Calculations with PBEsol in the unnamed plane-wave code are used to find the pressure at which GaN (wurtzite) has a volume per atom of 11.42 Å³, to within 0.02 Å³. The choice is limited to -2, -1, 0, 1.8, 4.2, 4.5, 9, 18, 30, 45 and 60 GPa, because runs were possible only at these settings.

The first run, at 45 GPa, gives 9.63 Å³. Up to this point the value was too low. It is known that pressure lowers the volume per atom, so the search moved to 9 GPa and obtained 10.89 Å³. A linear estimate based on the last two runs points to about −6.14 GPa. We therefore run at −2 GPa, the closest available setting, and obtain 11.50 Å³. A straight line through the last two runs reaches the target at about −0.56 GPa. The nearest available setting is −1 GPa, which gives 11.43 Å³. The result lies close enough to 11.42 Å³ to count as a match, and the search stopped here.

For reference, the runs above are listed in the table below in the order they were performed.

```
pressure (GPa),volume per atom (Å³)
45,9.63
9,10.89
-2,11.50
-1,11.43
```